### A survey of crystals of space group P-4m2 in pursuit of a target elastic constant C33

Here, 12 crystals of space group P-4m2 are candidates for an elastic constant C33 of 119.44 GPa, with a tolerance of 10.00 GPa. Their elastic constants C33 are calculated singly with PET-OMAD-S, run in UPET, until one fits.

Each candidate's volume per atom is known from earlier work of this kind and is shown in the following table.

| candidate | volume per atom (Å³) |
|---|---|
| TaSi5Ge6 | 21.777 |
| Zn2SeS | 20.740 |
| SiGe2Pb | 25.930 |
| TaNbC2 | 13.812 |
| TiNbAl4CuRu | 14.760 |
| Si7Ge | 20.320 |
| Cd3HgTe4 | 34.357 |
| SnC3 | 10.155 |
| SiC3 | 7.926 |
| Zr2ZnCuSi4 | 15.338 |
| Ti2ZnCuSi4 | 13.553 |
| Hf2ZnCuSi4 | 15.064 |

Earlier results for crystals of space group P-4m2 show that those with a larger volume per atom mostly have a lower elastic constant C33, and this guides the choice among the candidates. The search starts with SnC3, which gives 421.31 GPa. Since the value is too high, the next candidate should have a larger volume per atom. TaSi5Ge6, with 21.777 Å³, gives 125.24 GPa. The result identifies this crystal as the one sought, which concludes the search.